### Finding the biaxial strain in the (0001) plane at which Mg2ZnO3 (P-3m1) reaches a target density

The question addressed here is the biaxial strain in the (0001) plane needed for the density of Mg2ZnO3 (P-3m1) to reach 4.89 g/cm³ within 0.01 g/cm³. It is answered by rigid-ion Morse calculations run in LAMMPS. Calculations are available only at -2.4, -1.6, -0.8 and 0 %.

Beginning at 0 %, the calculation returns 4.79 g/cm³.

So far the value is too low. It is known that stretching a crystal usually lowers its density. The next run accordingly used -1.6 % and obtained 4.89 g/cm³. This satisfies the tolerance around the target 4.89 g/cm³, and the search concludes after two runs.